Selection among crystals of three elements by mean nearest-neighbour distance

Among 9 crystals of three elements, we seek one with a mean nearest-neighbour distance of 2.635 Å within 0.020 Å. The mean nearest-neighbour distance is calculated for one candidate at a time with PET-OMat-S+D3(BJ) in UPET 0.3.1. The following table gives the known mean atomic mass for all candidates.

```
candidate,structure,mean atomic mass (u)
GaInN2,Pmn2_1,53.14
In4Te3S3,Cm,93.83
W4TeSe7,Pm,117.98
Si2N2O,Cmc2_1,20.04
Ga4Se3S,Pm,68.48
SrCaH4,P4/nmm,21.96
Al3As2N,P3m1,40.80
BeBrCl,Pban,41.46
Hf2Se3S,P-3m1,104.33
```

Among crystals of three elements, previous calculations indicate that a higher mean atomic mass generally accompanies a larger mean nearest-neighbour distance, and the selection is made accordingly.

We begin with BeBrCl, for which the mean nearest-neighbour distance comes out as 2.093 Å. The result being too low, the search proceeds to Hf2Se3S, whose mean atomic mass of 104.33 u is higher. It returns 2.625 Å. This identifies the crystal sought, and no further candidates need to be examined.